The aim was to find which of 13 crystals that contain nitrogen had a mean nearest-neighbour distance of 1.9560 Å, within 0.0200 Å. The mean nearest-neighbour distance was calculated with PBEsol+D3 in SIESTA, one candidate at a time. The table below gave the known mean atomic mass of each candidate.

| candidate | structure | mean atomic mass (u) |
|---|---|---|
| Ga3P2N | Cc | 47.52 |
| Ga3In2N5 | I-4m2 | 50.88 |
| ZnSiN2 | Pna2_1 | 30.37 |
| Al5InN6 | P31m | 27.81 |
| GaBN2 | P-4m2 | 27.14 |
| CuPN2 | I-42d | 30.63 |
| GaN | wurtzite | 41.87 |
| SiBPN4 | R3 | 17.99 |
| InAlN2 | R3m | 42.45 |
| KNO2 | Imm2 | 21.28 |
| Ga3As2N | I-4m2 | 62.17 |
| MgBe2N2 | P-3m1 | 14.07 |
| Ca2MgCdI2N2 | Cmm2 | 62.34 |

Since earlier results for crystals that contain nitrogen had mostly paired a higher mean atomic mass with a larger mean nearest-neighbour distance, this relation was used to pick the next candidate.

Calculation began with Al5InN6, whose mean nearest-neighbour distance came out at 1.9063 Å.

The result fell short of the target, and CuPN2, whose mean atomic mass was 30.63 u, was chosen for its higher mean atomic mass. It gave 1.7604 Å.

CuPN2 did not follow the expected trend. Its result lay further from the target, showing that more than the mean atomic mass mattered, and the search continued from there. A result that low called for a higher mean atomic mass. The next candidate, InAlN2, with a mean atomic mass of 42.45 u, gave 1.9504 Å.

This crystal was the one sought, and no further candidates were examined.